# Selecting from crystals of space group Cm by effective electron mass

The question here is which of 14 crystals of space group Cm has an effective electron mass of 0.426 mₑ, within 0.020 mₑ. The effective electron mass is calculated one candidate at a time with rSCAN in VASP. Structural relaxation had been done separately, with PBE, prior to the calculations reported here.

Earlier calculations provide the band gap for every candidate, as summarised below.

| candidate | band gap (eV) |
|---|---|
| CdPbSeS | 1.518 |
| MgIn2Cd2SiO8 | 1.505 |
| GaAlSb2 | 0.806 |
| Pt2Sn2SeS7 | 0.920 |
| Sc2AlGaO6 | 3.323 |
| GaIn2BN4 | 0.618 |
| AlGa4As4P | 1.163 |
| Cd4HgTe3S2 | 0.461 |
| AlGa3O6 | 3.043 |
| AlInO3 | 2.176 |
| Hf2Pt2SeS7 | 0.762 |
| ZnCdSeS | 1.454 |
| Mg2In2CdSiO8 | 1.836 |
| HfGeSn2O8 | 2.424 |

For crystals of space group Cm, previous results indicate that the effective electron mass is mostly larger where the band gap is larger. This trend is used to choose candidates.

Starting with CdPbSeS, we obtain an effective electron mass of 0.551 mₑ. To bring the value down, we go to a smaller band gap. The candidate Pt2Sn2SeS7, at 0.920 eV, gives 0.455 mₑ. A straight line through the last two results places the target at a band gap of about 0.739 eV. The closest remaining candidate is Hf2Pt2SeS7 (0.762 eV), which gives 0.439 mₑ. Since this is within the tolerance of the target, no further crystals need to be examined.